HfSe2 (R-3m): density against biaxial strain in the (0001) plane

We search for the biaxial strain in the (0001) plane that brings the density of HfSe2 (R-3m) to 6.97 g/cm³. The tolerance is 0.03 g/cm³. All runs use SCAN+rVV10 in VASP 6.6.1. The settings available for runs are -3, -1.5, 0, +1.5 and +3 %, and no others.

At -1.5 %, the first run yields 7.41 g/cm³. The value so far is too high. We know that stretching a crystal usually lowers its density. This points to 0 % as the next setting. It gives 7.25 g/cm³.

By a linear estimate, the target lies at about +2.6 %. The next run is at +3 %, the nearest available setting. It yields 6.95 g/cm³. The tolerance is met, so the search ends. It took three runs in total.